Dependence of the lattice parameter c of AlB3As4 (Imm2) on pressure

The pressure at which AlB3As4 (Imm2) has a lattice parameter c of 5.843 Å (tolerance 0.004 Å) is determined from a series of rev-vdW-DF2 calculations with VASP. Calculations are available only at 0, 1.5, 3 and 4.5 GPa.

At 0 GPa, the calculation yields 5.851 Å.

It is known that pressure usually shortens the lattice parameters. As the value so far is too high, the search continued with 1.5 GPa. The result was 5.830 Å.

No available setting reaches 5.843 Å within the tolerance. The two results that enclose it come from the neighbouring settings 0 GPa and 1.5 GPa. 0 GPa is the closer one, with 5.851 Å. Linear interpolation places the target at about 0.6 GPa.